### Matching a desired maximum zone-centre phonon frequency without LO shift among crystals that contain bromine

Calculations with PBEsol in Quantum ESPRESSO, one candidate at a time, are used to find which of 10 crystals that contain bromine has a maximum zone-centre phonon frequency without LO shift of 278.52 cm⁻¹, allowing 20.00 cm⁻¹. Earlier calculations already provide the volume per atom of each candidate, listed in the table below.

| candidate | volume per atom (Å³) |
|---|---|
| Ca2BrN (R-3m) | 19.8 |
| Li6BrClO2 (P4/mmm) | 11.8 |
| Tl2IBr (P4/mmm) | 38.2 |
| TlPbBr3 (cubic perovskite) | 39.5 |
| SrBrF (P6_3/mmc) | 22.2 |
| CdBr2 (fluorite) | 27.0 |
| NaLiBr2 (P4/mmm) | 23.2 |
| Au4BrN (P-43m) | 22.0 |
| LaBr3 (P6_3/m) | 30.3 |
| CsCdI2Br (Pmmm) | 37.7 |

Among crystals that contain bromine, the volume per atom and the maximum zone-centre phonon frequency without LO shift tend to move in opposite directions in earlier results, so a larger volume per atom points to a lower maximum zone-centre phonon frequency without LO shift. This helps decide where to look.

1. To start with, Li6BrClO2 is calculated and gives 565.67 cm⁻¹.
2. Since the value is above the target, the search moves to a crystal with a larger volume per atom, namely NaLiBr2 (23.2 Å³), which gives 190.68 cm⁻¹.
3. Drawing a straight line through the two latest results suggests a volume per atom of roughly 20.5 Å³. The nearest remaining candidate is Ca2BrN, at 19.8 Å³, which yields 411.53 cm⁻¹.
4. A straight line through the last two results puts the target at a volume per atom of about 21.8 Å³. Of the crystals left, Au4BrN comes closest with 22.0 Å³, and it gives 656.96 cm⁻¹.
5. The result for Au4BrN does not follow the rule of thumb and ends up further from the target. Clearly the volume per atom is not everything, and the search proceeds. Being too high, the result points towards a larger volume per atom, so SrBrF is tried next. Its volume per atom is 22.2 Å³, and it yields 291.38 cm⁻¹.

This is within the tolerance of the target value, so this crystal is the answer.